Calculations in VASP with PBEsol are used here. They should find the biaxial strain in the (110) plane at which Li2GaPt (F-43m) reaches a volume per atom of 13.9 Å³, within 0.1 Å³. Each run must use one of the listed settings. These are -3, -1.5, 0, +1.5 and +3 %.

First try: 0 %. This gives 13.4 Å³. Our value is too low. Because stretching a crystal usually gives it more volume, the search moves toward +3 %. That run gives 13.9 Å³. Close enough. The target of 13.9 Å³ is reached, and the search ends after two runs.